# Minimum direct gap of B6PN5 (Cm) as a function of biaxial strain in the (001) plane

We search for the biaxial strain in the (001) plane that brings the minimum direct gap of B6PN5 (Cm) to 2.11 eV ± 0.01 eV, using PBE in GPAW. Only -2.4, -1.2, 0, +1.2 and +2.4 % can be used as settings for the runs.

The search begins at 0 %, with a result of 2.09 eV. The value is below the target. To see the direction of change, the next run is at −2.4 %, which gives 1.88 eV.

The change was in the wrong direction. A run at +1.2 %, on the opposite side, yields 2.12 eV. That matches the target of 2.11 eV within the tolerance, and the search stops here. Between the runs, interpolation gives about +0.80 % for exactly 2.11 eV.